The aim is to identify which of 10 crystals that contain zirconium has a mean nearest-neighbour distance of 2.5178 Å, within 0.0200 Å. The mean nearest-neighbour distance is calculated for one candidate at a time with PET-MAD-S 1.6 in UPET.

Known values of the mean atomic mass for all candidates are given in the following table.

```json
[
  {"candidate": "Zr2HfNbO8", "structure": "P-4m2", "mean atomic mass (u)": 48.5},
  {"candidate": "BaZrAl2O6", "structure": "P2_1/m", "mean atomic mass (u)": 37.9},
  {"candidate": "Zr4Hf4C3N5", "structure": "Cm", "mean atomic mass (u)": 74.1},
  {"candidate": "ScZrN2", "structure": "R-3m", "mean atomic mass (u)": 41.0},
  {"candidate": "ZrHfTiN3", "structure": "P2/m", "mean atomic mass (u)": 59.9},
  {"candidate": "Zr3HfO8", "structure": "Pmm2", "mean atomic mass (u)": 48.3},
  {"candidate": "ZrPdSi2", "structure": "Pmn2_1", "mean atomic mass (u)": 63.5},
  {"candidate": "ZrTiSi4", "structure": "C2/m", "mean atomic mass (u)": 41.9},
  {"candidate": "Zr2CdHgS6", "structure": "R32", "mean atomic mass (u)": 68.8},
  {"candidate": "ZrTa3Si4", "structure": "Pm", "mean atomic mass (u)": 93.3}
]
```

For crystals that contain zirconium, earlier results indicate that the mean nearest-neighbour distance is mostly larger where the mean atomic mass is higher. The candidates are chosen on this basis. The search begins with Zr2CdHgS6, giving 2.4963 Å. As the last result is too low, Zr4Hf4C3N5, with a higher mean atomic mass (74.1 u), was calculated next and gave 2.2765 Å. This step, with Zr4Hf4C3N5, went the wrong way despite the rule of thumb, and the mean atomic mass alone clearly does not settle the matter. The search is continued. Being below the target, the result points to a higher mean atomic mass. For ZrTa3Si4 (mean atomic mass 93.3 u), the calculation gave 2.4981 Å. The target is met by ZrTa3Si4, at 2.4981 Å. The search required three runs.